# The band gap of crystals of space group I-42m: a search for a given value

Of 15 crystals of space group I-42m, the aim was to identify one with a band gap of 1.421 eV, to within 0.100 eV. The band gap was obtained with PBEsol in ABINIT, candidate by candidate. Values of the volume per atom for all candidates came from earlier calculations and are shown below.

| candidate | volume per atom (Å³) |
|---|---|
| SrCaTi2O6 | 11.378 |
| Rb3TaO8 | 16.521 |
| AlGa3P4 | 20.249 |
| KLaTi2O6 | 11.677 |
| KAg2PS4 | 21.950 |
| In4SbAs3 | 29.721 |
| Cs3TaO8 | 18.525 |
| SrMgTi2O6 | 10.902 |
| AlGa2InAs4 | 23.999 |
| BaSrHf2O6 | 13.912 |
| Ga4Bi2SbP | 27.595 |
| K3TaO8 | 14.925 |
| Ga4AsPN2 | 15.886 |
| Ga4SbAs3 | 24.065 |
| BaSrZr2O6 | 14.136 |

In selecting candidates, I relied on the trend found earlier for crystals of space group I-42m: those with a larger volume per atom mostly showed a smaller band gap.

For the first candidate, Cs3TaO8, the calculation gave a band gap of 3.243 eV.

To bring the value down, the search moved to a larger volume per atom: Ga4Bi2SbP, with 27.595 Å³, gave 0.000 eV.

The last two results, joined by a straight line, pointed to a volume per atom of about 23.621 Å³. The nearest remaining candidate, AlGa2InAs4 with 23.999 Å³, gave 0.470 eV.

The value fell short of the target, and AlGa3P4, whose volume per atom of 20.249 Å³ was smaller, was calculated next. It gave 1.477 eV.

This crystal therefore matched the target of 1.421 eV, and the search was complete after four runs.